Using VASP with LDA, we search for the biaxial strain in the (0001) plane at which the in-plane stress of Na3LiS4 (P3m1) equals -2.07 GPa within 0.20 GPa. The set of available settings is limited to -2, -1, +1 and +2 %.

At +2 %, the first calculation gives 1.66 GPa. The value so far is too high. Since more stretching needs more tensile stress, the next setting should be -1 %, which gives -0.95 GPa.

From a straight line through the two most recent points, the target lies near -2.3 %. At -2 %, the nearest available setting, the result is -1.98 GPa. This result is close enough to the target, so no further runs are needed.